At which pressure does the band gap of PbSe (rock salt) reach 0.23 eV, within 0.02 eV? r2SCAN+rVV10 calculations in VASP 6.6.1 are used to find out. The accessible settings are limited to 0, 2, 4 and 6 GPa.

A first calculation at 0 GPa returns 0.58 eV. Since the first run, at the extreme setting, came out too high, the search can only move in one direction. 2 GPa comes next and gives 0.46 eV. By a linear estimate, the target lies at about 5.8 GPa. The next run uses 6 GPa, the nearest available, and gives 0.23 eV. The tolerance is met, and the search concludes.